# The biaxial strain in its plane at which BiSb3Te3S3 (single layer) reaches a target band gap

At which biaxial strain in its plane does the band gap of BiSb3Te3S3 (single layer) come to 0.68 eV, within 0.02 eV? We determine this with PBE in VASP 6.6.1. Only the settings 0, +1.5, +3 and +6 % are open to calculation.

A first calculation at 0 % gives 0.77 eV. A first result above the target at the outermost setting leaves only one direction open. The search therefore turns to +3 % and finds 0.55 eV.

From a linear estimate through the last two runs, the target lies at about +1.2 %. The closest setting we can use is +1.5 %, which gives 0.67 eV. This is close enough to the target of 0.68 eV, which ends the search after three runs.